The strain along [0001] under uniaxial stress at which the volume per atom of Si7PbC8 (P3m1) reaches 11.22 Å³, within 0.01 Å³, is sought. It is determined by calculations with PET-MAD-S 1.6 in UPET. The available settings are restricted to -0.75, 0, +0.75 and +1.5 %.

The search is begun at 0 %, where 11.29 Å³ is found.

So far the value is too high. It is known that stretching a crystal usually gives it more volume, and the search is therefore moved to -0.75 %, where 11.22 Å³ results.

The result agrees with the target, 11.22 Å³, to within the tolerance. The search is therefore stopped.